# Searching crystals of three elements for a target maximum zone-centre phonon frequency without LO shift

Target: a maximum zone-centre phonon frequency without LO shift of 354 cm⁻¹, within 20 cm⁻¹. The candidates are 10 crystals of three elements. Their maximum zone-centre phonon frequency without LO shift is calculated one by one with MACE-MPA-0 in MACE 0.3.16. The mean nearest-neighbour distance of every candidate is known from earlier calculations. It is listed below.

| candidate | mean nearest-neighbour distance (Å) |
|---|---|
| FeNi2Rh (Heusler) | 2.527 |
| TaFeO4 (P2_1/c) | 1.994 |
| Co5NiSi3 (Amm2) | 2.277 |
| Ir8Si7Ge (Cm) | 2.424 |
| Al2TeO2 (I4/mmm) | 2.200 |
| ZrTaSi2 (Pmc2_1) | 2.543 |
| Ta2NbRu3 (P4/mmm) | 2.724 |
| AlInSe3 (C2/m) | 2.577 |
| Zr2NbO6 (P-3m1) | 2.197 |
| TaVCo4 (F-43m) | 2.483 |

The candidates are crystals of three elements. For such crystals of three elements, earlier results link a larger mean nearest-neighbour distance with a lower maximum zone-centre phonon frequency without LO shift in most cases. The choice relies on this link.

First candidate: AlInSe3. The calculation gives 260 cm⁻¹. That is too low. The next candidate has a smaller mean nearest-neighbour distance. It is TaVCo4, with a mean nearest-neighbour distance of 2.483 Å. It gives 344 cm⁻¹. This is the crystal sought. The search is complete.